## Finding the pressure at which Cu5Au5Sn2 (P2) reaches a target change in volume per atom

We want the pressure at which Cu5Au5Sn2 (P2) has a change in volume per atom of -4.057 %. A tolerance of 0.300 % is allowed. The runs use SevenNet-l3i5 in SevenNet. The setting is limited to a fixed set. It can take 2.5, 5, 7.5 and 10 GPa, and nothing in between.

The first run is at 7.5 GPa. It gives -5.755 %. That is below the target. A single run cannot tell the direction, so we also try 2.5 GPa. It gives -2.183 %. The last two runs define a straight line. It meets the target at roughly 5.1 GPa. At 5 GPa, the nearest setting, we get -4.083 %. The result lies within the tolerance, so the search is over.